# Screening crystals of space group Cmmm that contain silicon for a given Debye temperature

Among 15 crystals of space group Cmmm that contain silicon, one with a Debye temperature of 421.04 K, within 20.00 K, is sought. Calculations use PET-OMAD-S in UPET, for one candidate at a time. The following table lists the volume per atom of the candidates. All values come from earlier calculations.

<table>
<tr><th>candidate</th><th>volume per atom (Å³)</th></tr>
<tr><td>Si2SnPbO8</td><td>10.37</td></tr>
<tr><td>SrCaCu4Si4</td><td>16.29</td></tr>
<tr><td>TiSi3O8</td><td>8.47</td></tr>
<tr><td>TaWSi2Ge2</td><td>14.62</td></tr>
<tr><td>TaSi</td><td>15.39</td></tr>
<tr><td>HfV2Si3</td><td>14.13</td></tr>
<tr><td>TiVSi2</td><td>13.39</td></tr>
<tr><td>LuYOs4Si4</td><td>16.24</td></tr>
<tr><td>NbSi</td><td>15.45</td></tr>
<tr><td>ZrSiO4</td><td>10.27</td></tr>
<tr><td>Ti4Al3Si</td><td>15.26</td></tr>
<tr><td>Si2GeSnO8</td><td>9.27</td></tr>
<tr><td>ZrHfCo4Si4</td><td>13.06</td></tr>
<tr><td>WMoSi4</td><td>13.32</td></tr>
<tr><td>LaYPt4Si4</td><td>17.89</td></tr>
</table>

Earlier results for crystals of space group Cmmm that contain silicon show that those with a larger volume per atom mostly have a lower Debye temperature. This guides the choice of candidate. The search begins with LaYPt4Si4, which gives a Debye temperature of 223.51 K. The value falls short of the target. A smaller volume per atom is called for. Ti4Al3Si has 15.26 Å³ and gives 532.05 K. By a straight line through the last two results, the target needs a volume per atom of about 16.21 Å³. We pick LuYOs4Si4, whose volume per atom of 16.24 Å³ is closest. It gives 334.99 K. The last two results define a straight line. It meets the target at a volume per atom of about 15.81 Å³. NbSi, at 15.45 Å³, is nearest among those left. It yields 428.48 K. The crystal matches the target within the tolerance. The search ends.